Screening of crystals that contain aluminium for effective hole mass

Which of 14 crystals that contain aluminium has an effective hole mass of 1.6 mₑ, to within 0.1 mₑ? To answer this, the effective hole mass is calculated for individual candidates in turn, using LDA in GPAW. The geometries were taken from an earlier relaxation with PBE.

Earlier calculations provide the band gap for each candidate. These values are given in the following table.

| candidate | structure | band gap (eV) |
|---|---|---|
| Al4SbAs2P | Cm | 0.8 |
| AlAgTe2 | I-42d | 0.8 |
| Al2Ga2InP5 | Imm2 | 1.3 |
| Mg2AlIn3S8 | R-3m | 1.4 |
| Sc2Al3InN6 | Amm2 | 0.5 |
| Al4PN3 | Pm | 0.5 |
| LuAl2BiO6 | R3 | 2.9 |
| AlInAsP | Pmm2 | 0.7 |
| Al4Sb3As | P-4m2 | 0.8 |
| YAl2GaO6 | R3 | 3.9 |
| Al4GaAsP4 | Cm | 1.4 |
| AlGaCu2Te4 | I-4 | 0.4 |
| LaYAl2O6 | P-3m1 | 3.3 |
| AlInS3 | R-3 | 1.0 |

Among crystals that contain aluminium, a larger band gap has in earlier results mostly gone with a larger effective hole mass. The choice of candidates is guided accordingly.

The first candidate is Al2Ga2InP5, whose effective hole mass comes out as 0.4 mₑ. With the result too low, a candidate with a larger band gap is selected, namely LaYAl2O6 at 3.3 eV. It yields 1.7 mₑ. This crystal meets the target of 1.6 mₑ within the tolerance and is the one sought.